# Finding the strain along [010] under uniaxial stress that gives CdHgBr2Cl2 (P2_1/m) a target uniaxial stress

The aim was a uniaxial stress of -0.51 GPa for CdHgBr2Cl2 (P2_1/m), to within 0.04 GPa, by adjusting the strain along [010] under uniaxial stress. The calculations used PBE+D3(BJ) in GPAW 26.7.0. It should be said that the calculations are restricted to -1.6, -0.8, +0.8 and +1.6 %.

At -0.8 %, the calculation gives -0.24 GPa. Because more stretching needs more tensile stress, and the current value is too high, the appropriate next step is -1.6 %. The run there gives -0.53 GPa. This lies within the tolerance, so the search ends here.